At which biaxial strain in the (001) plane does the density of La2PtSi6 (Amm2) reach 6.084 g/cm³, within 0.010 g/cm³? Calculations with PBEsol in VASP 6.6.1 are used to find out. The available settings are limited to -2.4, -1.6, -0.8 and 0 %.

At −0.8 %, the first result is 5.988 g/cm³. The current value is too low. It is known that stretching a crystal usually lowers its density, so −2.4 % is the sensible next setting. It gives 6.123 g/cm³.

A straight line through the last two runs reaches the target at about −1.94 %. The nearest available setting is −1.6 %, which gives 6.055 g/cm³. Between −2.4 % and −1.6 %, two adjacent settings, the result passes 6.084 g/cm³, yet neither one lands within tolerance. The nearest is −1.6 %, giving 6.055 g/cm³. A linear estimate places the crossing near −1.94 %.